Adjustment of biaxial strain in the (110) plane to reach a chosen density for Ba2ZrTiO6 (P4/mmm)

Calculations with rigid-ion Morse in LAMMPS 22 Jul 2025 serve to establish the biaxial strain in the (110) plane at which Ba2ZrTiO6 (P4/mmm) attains a density of 6.05 g/cm³, within 0.02 g/cm³. The available runs are restricted to the settings -3, -1.5, 0, +1.5 and +3 %.

Starting at 0 %, the calculation returns 6.15 g/cm³. As the current value is too high and stretching a crystal usually lowers its density, the search moves to +1.5 %. The result there is 6.04 g/cm³. The result agrees with the target of 6.05 g/cm³ within the tolerance, so no further run is needed. Interpolation between the runs places exactly 6.05 g/cm³ at about +1.36 %.